Among 11 crystals that contain iron, we look for a density of states near the Fermi level of 0.788 states/eV per atom, to within 0.020 states/eV per atom, running r2SCAN+rVV10 in VASP for one candidate after another. Relaxation of the structures had been done with rev-vdW-DF2 ahead of these runs.

The table below lists the mean atomic mass of each candidate, which is already known.

```json
[
  {"candidate": "FeS", "structure": "NiAs type", "mean atomic mass (u)": 44},
  {"candidate": "FeAgH4", "structure": "Cmmm", "mean atomic mass (u)": 28},
  {"candidate": "Fe2SeSO", "structure": "P-6m2", "mean atomic mass (u)": 48},
  {"candidate": "FeSe", "structure": "rock salt", "mean atomic mass (u)": 67},
  {"candidate": "FeS", "structure": "P4/nmm", "mean atomic mass (u)": 44},
  {"candidate": "Fe2TeSe", "structure": "P4mm", "mean atomic mass (u)": 80},
  {"candidate": "FeBr2", "structure": "CdI2 type", "mean atomic mass (u)": 72},
  {"candidate": "FeI2", "structure": "CdI2 type", "mean atomic mass (u)": 103},
  {"candidate": "LiFeH4", "structure": "Cmmm", "mean atomic mass (u)": 11},
  {"candidate": "FeBN2", "structure": "P-3m1", "mean atomic mass (u)": 24},
  {"candidate": "FeCl2", "structure": "CdI2 type", "mean atomic mass (u)": 42}
]
```

Guiding the choice is a trend from earlier results for crystals that contain iron: those with a higher mean atomic mass mostly have a higher density of states near the Fermi level.

A first calculation, for Fe2SeSO, returns 0.857 states/eV per atom. Since the result exceeds the target, FeCl2 follows, with a lower mean atomic mass of 42 u, and yields 0.696 states/eV per atom. Too low. Turning to a higher mean atomic mass, the next candidate is FeS (NiAs type) (44 u), which gives 0.777 states/eV per atom. With a result matching 0.788 states/eV per atom, this crystal is the one looked for. It took three runs.